# Finding the biaxial strain in the (100) plane that gives Mo4Te7Se (Cm) a chosen volume per atom

Using rev-vdW-DF2 in VASP, we look for the biaxial strain in the (100) plane that brings the volume per atom of Mo4Te7Se (Cm) to 23.447 Å³, within 0.060 Å³. The runs can only be made at the following settings: -3.6, -2.4, -1.2 and 0 %.

We start at 0 %. This gives 24.772 Å³. At this point the value is too high. It is known that stretching a crystal usually gives it more volume, so the search moves to -1.2 %. The result there is 24.333 Å³. If we draw a straight line through the last two results, it meets the target at roughly -3.6 %. We use the closest setting, -3.6 %, and obtain 23.472 Å³. This is within the tolerance, so the search ends after three runs.